We look for the biaxial strain in the (001) plane that brings the density of MgMn2O4 (Fddd) to 4.30 g/cm³ (tolerance 0.01 g/cm³), calculating with PBEsol in VASP. Settings available for runs: 0, +1.5, +3 and +4.5 %. Intermediate values are not covered.

At 0 %, the calculation gives 4.38 g/cm³. The value so far is too high. Since stretching a crystal usually lowers its density, the next setting is +1.5 %, which gives 4.34 g/cm³. The last two runs, joined by a straight line, point to about +3.0 %. The closest setting we can use is +3 %, giving 4.32 g/cm³. A linear estimate from the last two points puts the target near +4.5 %. We run at +4.5 %, the closest setting, and get 4.30 g/cm³. The result lies within the tolerance, and the search ends after four runs.